Using PBEsol in VASP 6.6.1, I calculate the effective hole mass of 9 crystals that contain gallium one by one until one comes to 1.744 mₑ, within 0.090 mₑ. For each candidate, the band gap is known from earlier work, and I collect the values in the following table.

| candidate | structure | band gap (eV) |
|---|---|---|
| Ga2O3 | Cmc2_1 | 2.51 |
| Ga2InBiO6 | R3 | 1.56 |
| ScGaN2 | Pmc2_1 | 2.45 |
| AlGaInP3 | C222 | 1.42 |
| Al4Ga2As5P | P3m1 | 0.99 |
| Al5GaP6 | Cm | 1.45 |
| Al2GaBiO6 | Pm | 2.35 |
| Ga3InP4 | P-4m2 | 1.29 |
| YGa2N3 | P3m1 | 1.31 |

Among crystals that contain gallium, earlier results show that a larger band gap mostly comes with a larger effective hole mass. So I use the band gap to decide which candidate to try.

1. The first candidate is Al2GaBiO6, and its effective hole mass comes out as 2.518 mₑ.
2. Since the value is too high, I move to Al5GaP6, whose band gap is smaller at 1.45 eV. The result is 0.315 mₑ.
3. This is too low, so I take a crystal with a larger band gap next: Ga2InBiO6, whose band gap is 1.56 eV. It gives 1.801 mₑ.

So this crystal is the one I wanted, and I stop here.